Among 11 films that contain oxygen, we seek one whose electron affinity is 5.864 eV, within 0.090 eV. Calculations with rev-vdW-DF2 in VASP check the candidates one at a time. The crystal structures were relaxed beforehand with a different method, r2SCAN. Past calculations have worked out the band gap for each of these crystals. The table below collects them.

<table>
<tr><th>candidate</th><th>crystal structure</th><th>film</th><th>band gap (eV)</th></tr>
<tr><td>ZnCdO2(11-20)</td><td>P3m1</td><td>10.1 Å</td><td>0.6</td></tr>
<tr><td>SiGeO4(001)</td><td>P2_1/c</td><td>9.4 Å</td><td>2.7</td></tr>
<tr><td>Sc2O3(100)</td><td>C2/m</td><td>22.5 Å</td><td>3.8</td></tr>
<tr><td>SnSiO4(010)</td><td>Cmmm</td><td>12.9 Å</td><td>1.6</td></tr>
<tr><td>CdGeO3(11-20)</td><td>R-3c</td><td>7.9 Å</td><td>1.0</td></tr>
<tr><td>ZrHfO4(010)</td><td>Pc</td><td>5.2 Å</td><td>3.9</td></tr>
<tr><td>CaMoO4(001)</td><td>I4_1/a</td><td>8.5 Å</td><td>3.4</td></tr>
<tr><td>Ta2O5(010)</td><td>Pmmn</td><td>13.0 Å</td><td>1.0</td></tr>
<tr><td>Ga2O3(0001)</td><td>R-3c</td><td>4.5 Å</td><td>2.2</td></tr>
<tr><td>Zn3SO2(110)</td><td>Cmc2_1</td><td>5.1 Å</td><td>1.9</td></tr>
<tr><td>GeSnO4(010)</td><td>Cmmm</td><td>6.6 Å</td><td>1.4</td></tr>
</table>

Earlier results give a useful hint, at least for films that contain oxygen. The band gaps and electron affinities mostly move in opposite directions. So a candidate with a larger band gap likely has a smaller electron affinity.

We start with SiGeO4(001). The result is 4.676 eV. Too low. GeSnO4(010) has a smaller band gap, namely 1.4 eV, so it comes next. It gives 6.489 eV. A linear estimate points to a band gap near 1.8 eV. The nearest remaining candidate is Zn3SO2(110), with 1.9 eV. Its result is 4.485 eV. A straight line through the last two results puts the target at a band gap of about 1.6 eV. Of the crystals left, SnSiO4(010) comes closest, at 1.6 eV. It gives 5.866 eV. That matches the target of 5.864 eV. The search ends here, after four runs.